### Determination of the strain along [0001] under uniaxial stress giving a set band gap for Mg2ZnO3 (P-3m1)

We seek the strain along [0001] under uniaxial stress that brings the band gap of Mg2ZnO3 (P-3m1) to 5.83 eV, within 0.01 eV, using GLLB-SC calculations in GPAW. Structures: relaxed with PBEsol before these calculations. Given: calculations can be carried out at -3, -2, -1 and 0 % and at no intermediate or further setting.

Starting at 0 %: 5.62 eV. The starting setting was at one end of the range, and it fell short. Hence only settings on the opposite side are left, and -1 % is tried next, giving 5.70 eV.

The linear estimate is about -2.6 %, and the nearest setting available is -3 %. It gives 5.83 eV. That meets the target of 5.83 eV within the tolerance, so no further run is needed.

The runs, in order of execution:

```
strain (%)  band gap (eV)
0                    5.62
-1                   5.70
-3                   5.83
```